## Search over biaxial strain in the (001) plane for a target volume per atom in SiGeO4 (Cmmm)

For SiGeO4 (Cmmm), we searched for the biaxial strain in the (001) plane at which the volume per atom equals 8.50 Å³ to within 0.02 Å³, using PBEsol as implemented in VASP. Runs could be performed only at -1, 0, +1 and +2 %.

Starting at +2 %, we obtain 8.88 Å³. Our value is too high. We know that stretching a crystal usually gives it more volume, so the next setting to try is 0 %, and it yields 8.62 Å³. A straight line through the last two runs reaches the target at about -0.9 %. The nearest available setting is -1 %, which gives 8.50 Å³. The result falls within the tolerance, which completes the search after three runs.